Identifying a crystal with a specified volume per atom among crystals of the CsCl type

The aim of this search is to find which of 13 crystals of the CsCl type has a volume per atom of 8.13 Å³, within 1.00 Å³. The volume per atom is calculated for one candidate at a time with PBEsol in the unnamed code. For all candidates the mean atomic mass is available in advance. The values are as follows.

| candidate | mean atomic mass (u) |
|---|---|
| FeRh | 79.38 |
| BeCo | 33.97 |
| CoBi | 133.96 |
| TiNi | 53.28 |
| TiPd | 77.14 |
| TlI | 165.64 |
| AlRh | 64.95 |
| YCu | 76.23 |
| LiF | 12.97 |
| FeSi | 41.97 |
| TiSi | 37.98 |
| CsCl | 84.18 |
| ZrOs | 140.73 |

Earlier results for crystals of the CsCl type show that those with a higher mean atomic mass mostly have a larger volume per atom, and this guides the choice of candidates.

The search started from TlI, for which the calculated volume per atom is 35.35 Å³.

Because the result is too high, a candidate with a lower mean atomic mass followed, namely LiF with 12.97 u. The calculated value is 8.02 Å³.

The result matches the target of 8.13 Å³, so this is the crystal that was looked for.